At which thickness of a film with (001) faces does the mean nearest-neighbour distance of Si (I4_1/amd) reach 2.418 Å, within 0.001 Å? We answer this with PET-OMAD-S calculations in UPET 0.3.1. Keep in mind that runs can be done at 4.6, 7.2, 9.8 and 12.4 Å and nowhere in between.

The search begins at 9.8 Å, which gives 2.428 Å.

The result lies above the target. A second run at 12.4 Å shows which way to go: it gives 2.433 Å.

Wrong direction. Going to the other side, at 4.6 Å, gives 2.414 Å.

The results at 4.6 Å and 9.8 Å bracket the target. A run at 7.2 Å, between the two, gives 2.418 Å.

This meets the target within the tolerance, and the search ends.